Which of 8 films that contain scandium has a surface energy of 0.5 J/m², within 0.1 J/m²? We calculate the surface energy one candidate at a time with PET-MAD-S 1.6 in UPET. The mean nearest-neighbour distance of each candidate is known from earlier calculations, as listed below.

```
candidate	crystal structure	film	mean nearest-neighbour distance (Å)
YScInN3(010)	Imm2	9.5 Å	2.27
Y2Sc3N5(100)	C2/m	14.3 Å	2.15
ScSb(001)	rock salt	14.7 Å	2.90
ScGa(110)	CsCl type	9.5 Å	2.89
ScZnPd(100)	Cmcm	4.3 Å	2.62
YSc2N3(10-10)	P-3m1	8.5 Å	2.10
Y2Sc2InN5(110)	I4/mmm	7.1 Å	2.25
Sc3InN4(11-20)	R-3m	4.8 Å	2.15
```

Among films that contain scandium, a larger mean nearest-neighbour distance has mostly gone with a lower surface energy in earlier results, and this guides the search.

We start with ScZnPd(100), whose surface energy comes out as 1.5 J/m². The value is too high. ScSb(001), with a larger mean nearest-neighbour distance (2.90 Å), gives 0.6 J/m². The search stops here: this is the crystal sought.